The task is to find the pressure at which the density of NaN3 (C2/m) reaches 2.030 g/cm³, within 0.020 g/cm³. This is determined by calculations with rev-vdW-DF2 in CP2K. Only the settings 0, 1.5, 3, 4.5 and 6 GPa can be run.

A first calculation at 0 GPa yields 1.909 g/cm³. So far the value is too low. It is known that pressure raises the density. The next setting is therefore 3 GPa, which gives 2.133 g/cm³. A straight line through the last two points meets the target at about 1.6 GPa, so the next run is at 1.5 GPa, the nearest available setting. It gives 2.037 g/cm³. The deviation from the target is within the tolerance, which ends the search.